## Setting the biaxial strain in the (11-20) plane for a given volume per atom of Mg2GeSnO6 (R3)

It is to be determined at which biaxial strain in the (11-20) plane a volume per atom of 10.643 Å³ ± 0.030 Å³ is obtained for Mg2GeSnO6 (R3). Rigid-ion Morse calculations are run in LAMMPS for this. Runs may be carried out at -2, -1, 0, +1 and +2 %, and at no other settings.

A first run at 0 % gives 10.393 Å³. Because stretching a crystal usually gives it more volume, a value that is too low indicates on which side the next setting should lie. The setting +1 % was taken and yielded 10.522 Å³.

The last two runs are joined by a straight line, which meets the target at about +1.9 %. The nearest setting, +2 %, gives 10.652 Å³. With this, the target of 10.643 Å³ is met within the tolerance, and the search is ended.